**Screening films that contain zinc for a required ionisation energy**

The task is to find which of 12 films that contain zinc has an ionisation energy of 5.4 eV, within 0.1 eV. The ionisation energy is computed with AM05 in SIESTA, one candidate at a time. The structures used here were first relaxed with PBEsol. The tabulated values were then calculated on those fixed structures. The table below lists the band gap of each candidate, taken from earlier calculations.

| candidate | crystal structure | film | band gap (eV) |
|---|---|---|---|
| Zn5Te2Se2S(11-20) | R3m | 6.1 Å | 2.1 |
| InGaZnO4(11-20) | R3m | 6.6 Å | 1.7 |
| ZnHgS2(11-20) | P3m1 | 7.9 Å | 1.9 |
| MgZn2S3(100) | I-4m2 | 5.8 Å | 2.7 |
| Sr2Zn2BiAsF2(100) | – | 8 Å, Bi at the surface | 0.2 |
| Sr2Zn2AsPF2(100) | – | 8 Å, P at the surface | 1.5 |
| SrZnAsF(100) | – | 8 Å, As at the surface | 1.4 |
| Zn2GeSn2O8(100) | C2/m | 15.6 Å | 1.8 |
| ZnSiN2(100) | Pna2_1 | 10.5 Å | 2.2 |
| Zn2CdSeS2(100) | Imm2 | 5.9 Å | 2.2 |
| SrZn2Sb2(11-20) | P-3m1 | 9.0 Å | 0.9 |
| ZnCdSe2(11-20) | R3m | 8.3 Å | 1.9 |

For films that contain zinc, previous results indicate that the ionisation energy mostly rises with the band gap: a larger band gap tends to mean a higher ionisation energy. The choice of candidate follows this trend.

The calculation for Sr2Zn2AsPF2(100), our first candidate, returns 3.2 eV. Too low. We move to a crystal with a larger band gap, namely MgZn2S3(100) (2.7 eV), which gives 5.9 eV. Since the value is too high, the next choice is Zn2CdSeS2(100), whose band gap of 2.2 eV is smaller. It yields 5.8 eV. Too high. We move to a crystal with a smaller band gap, namely Zn5Te2Se2S(11-20) (2.1 eV), which gives 5.4 eV. This crystal falls within the tolerance of the target, so the search ends with it.